### Tuning the density of TeI2 (rutile) by pressure

At which pressure does the density of TeI2 (rutile) reach 5.29 g/cm³, within 0.03 g/cm³? Calculations with PBE+D3+SOC in SIESTA answer this. Runs are available only at 0, 0.5, 1 and 2 GPa.

At 0 GPa, the first result is 4.60 g/cm³.

It is known that pressure raises the density. The value so far being too low, 1 GPa was chosen next and gave 4.88 g/cm³.

By a straight line through the two latest values, the target lies at about 2.46 GPa. At 2 GPa, the nearest setting, the result is 5.28 g/cm³.

The target is reached at 2 GPa, with 5.28 g/cm³. In total, three runs were needed.